### A crystal with the wanted band gap, picked from crystals of three elements

Which of these 11 crystals of three elements has a band gap of 1.025 eV, give or take 0.200 eV? We work through them one by one with WC runs in PySCF. The crystal structures were relaxed beforehand with PBEsol. The mean atomic mass of each candidate is already known:

| candidate | structure | mean atomic mass (u) |
|---|---|---|
| YNiBi | half-Heusler | 118.86 |
| PrCdHg2 | Heusler | 163.62 |
| VCrBi2 | P-3m1 | 130.22 |
| ZrPdSn | half-Heusler | 105.45 |
| AlCuTe2 | I-42d | 86.43 |
| LuScO3 | P3m1 | 53.58 |
| LuYO3 | P3m1 | 62.37 |
| Cs4Br3Cl | Im-3m | 100.85 |
| Ba2SnAs2 | Cmc2_1 | 108.64 |
| K5AgTe3 | P-62m | 76.24 |
| PrCdAg2 | Heusler | 117.27 |

The choice is guided by earlier results for crystals of three elements, where a higher mean atomic mass mostly came with a smaller band gap.

YNiBi goes first and gives 0.232 eV.

Too low, so we chose ZrPdSn, with a lower mean atomic mass of 105.45 u. It gives 0.562 eV.

Linear estimate: a mean atomic mass of about 86.64 u. The nearest remaining candidate is AlCuTe2 at 86.43 u, which gives 1.009 eV.

So this crystal is the one the search was after. Done after three runs.